r2SCAN calculations in the unnamed code are used to find the share of Zn replaced by Cd that gives ZnO (wurtzite) a Young's modulus of 75 GPa. A result within 4 GPa counts as a match. No setting other than 0, 33.3, 50, 83.3 and 100 % is open for a run.

The search starts at 83.3 %. The result there is 54 GPa. This falls short of the target. To learn which way the value moves, the next run is at 100 %. The result is 44 GPa. A straight line through the last two runs reaches the target at about 48 %. The nearest available setting is 50 %. It gives 75 GPa. That is within the allowed distance from 75 GPa. The search is complete.

All runs described above are listed below in the order they were made.

```
share replaced (%)  Young's modulus (GPa)
83.3                                   54
100                                    44
50                                     75
```